The task was to find a crystal with a formation energy of -0.395 eV/atom, within 0.090 eV/atom, among 8 crystals of space group P2_1/c. Calculations used r2SCAN in GPAW 26.7.0, one crystal after another.

The mean atomic mass was already known for every candidate. It is listed below.

```
candidate  mean atomic mass (u)
Na3ScF6                    22.8
RuSb4                     117.6
LuScAl2S6                  46.6
TiGeO4                     30.7
SrVAs2                     72.1
HfGeO4                     52.5
NaSb                       72.4
ZrGeO4                     38.0
```

For crystals of space group P2_1/c, earlier data linked mean atomic mass and formation energy. A higher mean atomic mass mostly came with a higher formation energy. That guided which candidate we tried.

First came LuScAl2S6. Its formation energy was -1.618 eV/atom.

Below the target. A crystal with a higher mean atomic mass was needed. We took NaSb (72.4 u), which gave -0.453 eV/atom.

That result lay within the tolerance. This was the crystal looked for, found after two runs.